Target: an electron affinity of 4.356 eV, within 0.080 eV. Candidates: 11 single layers. Method: PBEsol in the unnamed code, one crystal per run.

For each candidate we already have the band gap from previous calculations, as listed here:

\begin{tabular}{lr}
\hline
candidate & band gap (eV) \\
\hline
BiSbTe2Se & 0.7 \\
PtSe2 & 1.4 \\
AlN & 3.0 \\
BaIF & 4.2 \\
GaN & 2.3 \\
As2S3 & 1.9 \\
MoS2 & 1.8 \\
SnSb2Te4 & 0.6 \\
Sn2SeS & 1.0 \\
ZrTiSnS6 & 0.7 \\
BN & 4.6 \\
\hline
\end{tabular}

In earlier results for single layers, candidates with a larger band gap mostly showed a smaller electron affinity. That trend guides the selection here. The first candidate is GaN, and its electron affinity comes out at 3.062 eV. That is below the target, so the next candidate should have a smaller band gap: ZrTiSnS6, whose band gap is 0.7 eV. It gives 5.621 eV. The last two results, joined by a straight line, indicate a band gap of about 1.5 eV. The next candidate is therefore PtSe2, whose band gap of 1.4 eV is closest, and the calculation gives 4.340 eV. That result is within the tolerance, so this crystal is the one sought.